The task is to find one of 10 crystals of space group P-3m1 that contain tellurium whose lattice parameter a is 4.2107 Å, within 0.0100 Å. The lattice parameter a is obtained from calculations with SevenNet-l3i5 in SevenNet, made for a single candidate at a time.

The mean atomic mass is already known for every candidate and is listed in the table below.

| candidate | mean atomic mass (u) |
|---|---|
| CdGe2Te3 | 106.74 |
| HgSnPb4Te6 | 159.47 |
| La2Te2S | 113.02 |
| Ge2SnTeSe2 | 91.59 |
| CdSn2Te3 | 122.10 |
| PdPtTe2 | 139.18 |
| MnCdTe2 | 105.64 |
| CdPb2Te3 | 151.60 |
| Ga3Te2S | 82.74 |
| Pb3Te2S | 151.48 |

Among crystals of space group P-3m1 that contain tellurium, a higher mean atomic mass has mostly gone together with a larger lattice parameter a in earlier results. The search makes use of this tendency. Taking Pb3Te2S as the first candidate, we obtain a lattice parameter a of 4.5033 Å. The value is above the target, and the next candidate is therefore CdGe2Te3, whose mean atomic mass of 106.74 u is lower. Its result is 4.2723 Å. Taking the last two results as lying on a straight line, one expects the target near a mean atomic mass of 94.81 u. We therefore calculate Ge2SnTeSe2, whose mean atomic mass of 91.59 u is the closest left, and obtain 4.1830 Å. Since the result falls short of the target, we turn to a higher mean atomic mass and take MnCdTe2, with 105.64 u, which gives 4.2154 Å. This is the crystal that was sought, and the search ends here.